This section determines, by PBEsol calculations in VASP 6.6.1, the biaxial strain in the (10-10) plane that brings the volume per atom of Al2SbAs (R3m) to 26.577 Å³ with a tolerance of 0.040 Å³. Only the settings 0, +0.8, +1.6 and +2.4 % are available for these runs.

The search begins at 0 %, where the value is 26.043 Å³. It is known that stretching a crystal usually gives it more volume. With the present value too low, the search therefore moves to +0.8 %, which returns 26.317 Å³. On a linear estimate from the two most recent runs, the target lies near +1.56 %. A run at +1.6 %, the nearest available setting, gives 26.595 Å³. The result is within tolerance, which concludes the search.

All runs discussed in this section are collected in the table below, in chronological order.

\begin{tabular}{lr}
\hline
strain (\%) & volume per atom (Å³) \\
\hline
0 & 26.043 \\
0.8 & 26.317 \\
1.6 & 26.595 \\
\hline
\end{tabular}